The search covers 10 crystals of space group Cmmm. The goal is a maximum zone-centre phonon frequency without LO shift of 758.77 cm⁻¹, within 20.00 cm⁻¹. Each candidate is calculated in turn with PBEsol in the unnamed code. For each candidate, the mean nearest-neighbour distance is already known from earlier calculations. The values follow.

```
candidate   mean nearest-neighbour distance (Å)
TaNbMo2                                  2.7406
Ba3HfTi2O9                               2.1437
HfTi2Pb3O9                               2.0876
Ti2SnPb3O9                               2.0892
TaNb3S8                                  2.4069
ZrTa                                     2.9114
TaNb3O8                                  2.0117
TiSiO4                                   1.8247
TaNb3Se8                                 2.5273
Ti3NbN4                                  2.1063
```

The candidates are crystals of space group Cmmm. In earlier results for such crystals, a larger mean nearest-neighbour distance mostly went with a lower maximum zone-centre phonon frequency without LO shift. This rule guides the search.

TaNbMo2 goes first and gives 240.69 cm⁻¹. Since this falls short of the target, the search moves to a smaller mean nearest-neighbour distance. HfTi2Pb3O9 has 2.0876 Å and gives 802.89 cm⁻¹. The linear estimate from the last two results is a mean nearest-neighbour distance of about 2.1388 Å. Among the remaining candidates, Ba3HfTi2O9 is nearest, with 2.1437 Å. The result is 754.89 cm⁻¹. This crystal is the one sought. No further candidates need checking.